**Finding the biaxial strain in the (100) plane that gives Sc4GaN5 (C2/m) the in-plane stress we want**

Our goal here is an in-plane stress of −3.979 GPa for Sc4GaN5 (C2/m), within 0.800 GPa. We vary the biaxial strain in the (100) plane and calculate each setting with PBE in VASP. The runs are limited to -2, -1, +1 and +2 %, and nothing in between.

Running first at +2 %, we get 7.644 GPa.

Right now we are too high. Here the physics helps: more stretching needs more tensile stress. That points us to +1 %, which gives 4.023 GPa.

Fitting a straight line to the last two results, we land at roughly −1.2 %. The closest setting is −1 %, and there we get −4.424 GPa.

We now hit −3.979 GPa within the tolerance, which finishes the search after three runs.

The table below lists every run from above, in the order we ran them.

| strain (%) | in-plane stress (GPa) |
|---|---|
| 2 | 7.644 |
| 1 | 4.023 |
| −1 | −4.424 |